This part searches for a value of the biaxial strain in its plane that brings the film height of ZrTeSe (single layer) to 3.249 Å. Results within 0.010 Å count as a match. The method is r2SCAN, and the program is GPAW 26.7.0. The set of possible settings is -3, -1.5, 0, +1.5 and +3 %, and no others can be run.

I started at 0 %. This gives 3.309 Å. This value is too high. One run does not show which way to go. So a second run is made at −3 %. It gives 3.420 Å.

A straight line through the last two runs reaches the target at about +1.6 %. The nearest available setting is +1.5 %. It gives 3.254 Å. The result matches 3.249 Å within the tolerance. So the search stops after three runs.